This entry looks for a density of 5.472 g/cm³, to within 0.400 g/cm³, among 12 crystals of two elements, calculating one candidate at a time with PBE in the unnamed plane-wave code.

For guidance, the table gives the known mean atomic mass of every candidate.

\begin{tabular}{lrr}
\hline
candidate & structure & mean atomic mass (u) \\
\hline
Cs3Sc2 & P4/mmm & 98 \\
ZrF2 & I4\_1/amd & 43 \\
HfPt2 & Imma & 190 \\
AgW & rock salt & 146 \\
Mg3Si & Pmm2 & 25 \\
SbP & P2\_1/m & 76 \\
CsW & zinc blende & 158 \\
Ru2Mo & P-62m & 99 \\
ZnS & P4/mmm & 49 \\
Zr4W & Pm-3m & 110 \\
SbSe5 & P-3m1 & 86 \\
Zn2O3 & Fd-3m & 36 \\
\hline
\end{tabular}

Within crystals of two elements, earlier results mostly pair a higher mean atomic mass with a higher density. The selection follows this.

A first calculation on Zr4W returns 7.302 g/cm³.

Above target, so the next pick is SbSe5, whose mean atomic mass, 86 u, is lower. Result: 5.095 g/cm³.

Found it. This crystal meets the tolerance after two runs.